### Finding the pressure that sets the density of B2PN (C2/m)

Here the pressure is varied until the density of B2PN (C2/m) lies within 0.007 g/cm³ of 2.376 g/cm³. Every run uses LDA and the program CP2K. The calculations can be carried out only at the following settings: 0, 0.5, 1 and 1.5 GPa.

The first run, at 0 GPa, gives 2.323 g/cm³. As the current value is too low and pressure raises the density, the search moves to 1 GPa. This gives 2.397 g/cm³. The straight line through the last pair of points crosses the target at about 0.72 GPa, so the next run is at 0.5 GPa, the nearest setting. It yields 2.364 g/cm³. The search therefore ends without a setting that satisfies the tolerance. Settings 0.5 GPa and 1 GPa are neighbours and their results bracket 2.376 g/cm³, yet both miss it by too much. The best we can offer is 0.5 GPa, with 2.364 g/cm³, and a linear estimate puts the target at about 0.68 GPa.